## Looking through crystals that contain copper for a crystal of the right formation energy

We want to find, among 10 crystals that contain copper, one with a formation energy of -1.647 eV/atom (within 0.070 eV/atom). Each candidate is calculated in turn using MACE-MPA-0+D3(BJ) in MACE. The table below lists the volume per atom of each candidate, as known from earlier calculations.

| candidate | structure | volume per atom (Å³) |
|---|---|---|
| TaCuO3 | R-3c | 11.184 |
| CuInS2 | I-42d | 21.084 |
| Cu3AgO2 | Cmce | 13.927 |
| Ti2AlCuO6 | R3 | 9.899 |
| RbCuH2O2 | C2 | 15.967 |
| AlGaCu2O4 | Pnnm | 10.616 |
| InCuP2O6 | C2 | 13.225 |
| BaCu4PbO4 | I-4m2 | 15.671 |
| CaCu2GeTe4 | I-4 | 30.048 |
| VCu3Se4 | P-43m | 20.703 |

Earlier results show that, for crystals that contain copper, those with a larger volume per atom mostly have a higher formation energy. The choice of candidates follows this.

I started with CuInS2, whose formation energy comes out as -0.545 eV/atom. The value is above the target. A crystal with a smaller volume per atom is needed, so I took Cu3AgO2 (volume per atom of 13.927 Å³), and it gives -0.349 eV/atom. The rule of thumb fails for Cu3AgO2, whose result is further off. The volume per atom is only part of the picture, so the search continues. Since the result is too high, I moved to a crystal with a smaller volume per atom, namely Ti2AlCuO6 (9.899 Å³), which gives -2.733 eV/atom. A linear estimate based on the last two results points to a volume per atom of around 11.734 Å³. I took TaCuO3, whose volume per atom of 11.184 Å³ is closest, and got -2.146 eV/atom. Drawing a straight line through the last two points, the target corresponds to a volume per atom near 12.276 Å³. The nearest remaining crystal is InCuP2O6 (13.225 Å³), which gives -1.611 eV/atom. So InCuP2O6 is the answer, with -1.611 eV/atom. In total this needed five runs.